**CaS (rock salt): minimum optical phonon frequency against biaxial strain in the (111) plane**

Which biaxial strain in the (111) plane brings the minimum optical phonon frequency of CaS (rock salt) to 235.09 cm⁻¹? We accept results within 1.00 cm⁻¹. Each run is done with Quantum ESPRESSO at the PBEsol level. Runs can be done at -1.6, -0.8, +0.8 and +1.6 % and nowhere else. Any answer has to come from one of these settings.

At -1.6 %, the first calculation gives 239.29 cm⁻¹.

Run one sat at the edge of the available settings. The value it gave was too high. So the search can only move one way from here. Next up is -0.8 %, which gives 235.08 cm⁻¹.

That is close enough to 235.09 cm⁻¹. We stop after two runs.

If exactly 235.09 cm⁻¹ is needed, interpolation points to about -0.802 %.